# Matching a wanted elastic constant C11 within crystals of three elements

To find which of 12 crystals of three elements reaches an elastic constant C11 of 471.61 GPa (within 10.00 GPa), I ran PBEsol in the unnamed plane-wave code on one candidate after another.

Earlier calculations give the mean nearest-neighbour distance of each candidate, listed in the table below.

```json
[
  {"candidate": "HfTiSi (P6_3/mmc)", "mean nearest-neighbour distance (Å)": 2.658},
  {"candidate": "ScNbC2 (R-3m)", "mean nearest-neighbour distance (Å)": 2.236},
  {"candidate": "LaAuSb2 (P4/nmm)", "mean nearest-neighbour distance (Å)": 3.010},
  {"candidate": "Co2Ni3Si10 (I4/mmm)", "mean nearest-neighbour distance (Å)": 2.292},
  {"candidate": "Ge3Sn2C (P3m1)", "mean nearest-neighbour distance (Å)": 2.293},
  {"candidate": "MgCdO2 (P3m1)", "mean nearest-neighbour distance (Å)": 2.026},
  {"candidate": "TiAl10W (P312)", "mean nearest-neighbour distance (Å)": 2.758},
  {"candidate": "ZrMoN2 (P4/mmm)", "mean nearest-neighbour distance (Å)": 2.208},
  {"candidate": "V3MoC2 (P-3m1)", "mean nearest-neighbour distance (Å)": 2.022},
  {"candidate": "ZnGaAu (half-Heusler)", "mean nearest-neighbour distance (Å)": 2.606},
  {"candidate": "ZnFeCo2 (Heusler)", "mean nearest-neighbour distance (Å)": 2.429},
  {"candidate": "HfV3N4 (P4/mmm)", "mean nearest-neighbour distance (Å)": 2.016}
]
```

Among crystals of three elements, a larger mean nearest-neighbour distance has mostly gone with a lower elastic constant C11 in earlier results. I relied on that when picking candidates.

First I calculated TiAl10W and got 191.68 GPa. The value is too low, so ZrMoN2 is tried next for its smaller mean nearest-neighbour distance of 2.208 Å. It gives 468.12 GPa. So this crystal is the answer, after two runs.